### NaF (rock salt): strain along [110] under uniaxial stress needed for a given volume per atom

Target: volume per atom of 12.443 Å³ for NaF (rock salt), within 0.009 Å³. Setting to vary: strain along [110] under uniaxial stress. Calculations with PBE+D3 in Quantum ESPRESSO. We can compute at -3, -2, -1 and 0 % and at no other settings.

First run at 0 %: 12.632 Å³. So far the value is too high. We know that stretching a crystal usually gives it more volume. That points to -2 %, which gives 12.507 Å³. A line through the last two points hits the target near -3.0 %. Closest option is -3 %. Got 12.443 Å³. The result is within the tolerance. The search is finished after three runs.

The runs above, listed in order:

| strain (%) | volume per atom (Å³) |
|---|---|
| 0 | 12.632 |
| -2 | 12.507 |
| -3 | 12.443 |